The goal is the biaxial strain in the (001) plane at which CdGeP2 (I-42d) has a minimum direct gap of 0.71 eV, to within 0.02 eV. Each run uses PBEsol in VASP 6.6.1. Calculations can be done for 0, +1.5, +3 and +4.5 % and for no other setting.

A first calculation at 0 % gives 0.83 eV.

The value from the first run is too high. That run used an extreme setting, so every remaining setting lies on one side. We try +1.5 % next and get 0.71 eV. This meets the target, 0.71 eV, within the tolerance. The search took two runs.